At which pressure does the minimum direct gap of AlGa5Sb6 (P3m1) come to 0.477 eV, within 0.020 eV? Calculations with r2SCAN+rVV10 in VASP 6.6.1 answer this. These calculations start from structures that had already been relaxed with r2SCAN. No values are stored for settings other than 0, 1.5, 3, 4.5 and 6 GPa.

The search opens with a run at 4.5 GPa, which gives 0.829 eV.

One run cannot show the direction, and this one came out too high. The next run, at 6 GPa, gives 0.884 eV.

Moving in this direction took the value further from the target, so the next run switches sides to 3 GPa. It gives 0.756 eV.

Still short of the target, though in the right direction. Going on to 1.5 GPa gives 0.645 eV.

By a linear estimate from the last two runs, the target lies at about -0.8 GPa. Running at 0 GPa, the nearest available setting, gives 0.478 eV.

This is within the tolerance, so the search ends here.